# Screening crystals that contain zirconium for a target formation energy

Among 10 crystals that contain zirconium, the task is to find a crystal whose formation energy is -1.78 eV/atom to within 0.09 eV/atom. The formation energy is calculated with r2SCAN+D3(BJ), in the unnamed plane-wave code, candidate by candidate. For each candidate, the mean nearest-neighbour distance from earlier calculations is as follows.

| candidate | mean nearest-neighbour distance (Å) |
|---|---|
| ZrTiSi3Ge (C2) | 2.6015 |
| ZrPtSe2S2 (Pm) | 2.4821 |
| ZrHfSi2O8 (Pm) | 1.7296 |
| Zr2HfWO8 (P-4m2) | 2.0709 |
| ZrTiP2Cl2 (Pm) | 2.4787 |
| ZrTiSe2S2 (P2_1/m) | 2.5002 |
| Zr3CN2 (P-3m1) | 2.2887 |
| ZrHfGa2P4F2 (Imm2) | 2.3219 |
| ZrHf2Te2S4 (C2/m) | 2.6109 |
| ZrHf2WSe3S5 (Pm) | 2.5274 |

In crystals that contain zirconium, as earlier results show, a higher formation energy mostly accompanies a larger mean nearest-neighbour distance. The search uses this as a guide.

1. A first calculation, for ZrTiSi3Ge, gives -0.52 eV/atom.
2. Above target. Next is Zr3CN2, whose mean nearest-neighbour distance is smaller, at 2.2887 Å. It returns -1.75 eV/atom.

That matches the target of -1.78 eV/atom within the tolerance, so this is the crystal looked for, found after two runs.